At what biaxial strain in the (0001) plane does the minimum optical phonon frequency of Ti (P6/mmm) reach 128 cm⁻¹, within 1 cm⁻¹? To be settled by PBEsol calculations in the unnamed plane-wave code. Calculations are limited to the settings -1.5, -1, -0.5 and 0 %.

At 0 % the result is 139 cm⁻¹.

An end setting was used first and its value is too high. Only one side is left to search, and -0.5 % comes next, with 136 cm⁻¹.

The last two runs, joined by a straight line, meet the target at roughly -1.83 %. Using -1.5 %, the nearest available, gives 128 cm⁻¹.

This is close enough to 128 cm⁻¹, so the search ends here, after three runs.

For reference, the full list of runs, in the sequence they were done:

```
strain (%)  min. optical phonon at Γ (cm⁻¹)
0                                       139
-0.5                                    136
-1.5                                    128
```